Task: determine the pressure for which the volume per atom of CoNi2B3 (C2/m) equals 7.90 Å³ to within 0.01 Å³, using PET-OMat-S calculations in UPET 0.3.1. The available settings are 0, 1.5, 3 and 6 GPa. Runs cannot be performed anywhere else.

The first run, at 0 GPa, gives 7.95 Å³.

The value so far is too high. Since pressure lowers the volume per atom, the next setting to try is 1.5 GPa, which gives 7.91 Å³. That lies within the tolerance, and the search is complete after two runs.